**Which of the crystals of space group P6/mmm has the wanted volume per atom**

We look for a crystal among 8 crystals of space group P6/mmm with a volume per atom of 17.3 Å³. A result within 0.2 Å³ counts. Each candidate is calculated on its own with PBE in VASP. The mean atomic mass of each candidate is already known. It is listed below.

```
candidate,mean atomic mass (u)
Pr2Co4Ni3B3,61
ScMn6Sn6,84
Lu5Co19B6,69
BaGa9Ni2,74
Pr3Co11B4,62
SmCo4B,66
SmHoCr8Si2,66
YB2,37
```

I used a trend from earlier results for crystals of space group P6/mmm. In these, a higher mean atomic mass mostly comes with a larger volume per atom.

First we calculate YB2. It gives 12.1 Å³. This is too low. So we pick a crystal with a higher mean atomic mass: Pr3Co11B4, with 62 u. It gives 12.4 Å³. That value is too low. We move to a higher mean atomic mass and take ScMn6Sn6, whose mean atomic mass is 84 u. The result is 17.4 Å³. It meets the target within the tolerance. The search needed three runs to find this crystal.